Adjusting biaxial strain in the (001) plane to obtain a given minimum direct gap for K2LiVS4 (Fddd)

At which biaxial strain in the (001) plane does the minimum direct gap of K2LiVS4 (Fddd) come to 1.46 eV, within 0.01 eV? I settle this with PBEsol calculations in VASP. I can run the calculations only at the following settings: -2, -1, 0, +1 and +2 %.

Run 1 is at 0 %. It gives 1.50 eV.

The result exceeds the target. To see which way to move, I make a second run at -1 %, which gives 1.46 eV.

This is within the tolerance, so I stop here.